A hunt through crystals that contain indium for a target band gap

Out of 13 crystals that contain indium, which one comes to a band gap of 3.18 eV, within 0.07 eV? We check the candidates one after another with GLLB-SC in GPAW. The crystal structures were relaxed beforehand with r2SCAN, a different method from the one used for these values. The table below gives the mean atomic mass, which is known for all candidates:

| candidate | mean atomic mass (u) |
|---|---|
| Sc2InN3 (I4/mmm) | 41 |
| AlInAs2 (R3m) | 73 |
| InP (wurtzite) | 73 |
| InCl (CsCl type) | 75 |
| Sr2VInO6 (Fm-3m) | 44 |
| InTlS2 (I4/mcm) | 96 |
| Al3InAs4 (P-43m) | 62 |
| In2O3 (R-3c) | 56 |
| AlInAs2 (I-42d) | 73 |
| AlInP2 (I-42d) | 51 |
| InBr (Cmcm) | 97 |
| In2AsP (Cm) | 84 |
| Al2GaInN4 (Amm2) | 37 |

For crystals that contain indium, earlier results show that mean atomic mass and band gap tend to move in opposite directions: a higher mean atomic mass mostly means a smaller band gap. We use this to pick the next candidate.

Our first calculation, for AlInP2, gives 2.90 eV. The value lies below the target. A crystal with a lower mean atomic mass should help, so Sr2VInO6 (44 u) is next, giving 3.18 eV. That settles it: this crystal is the one we were after.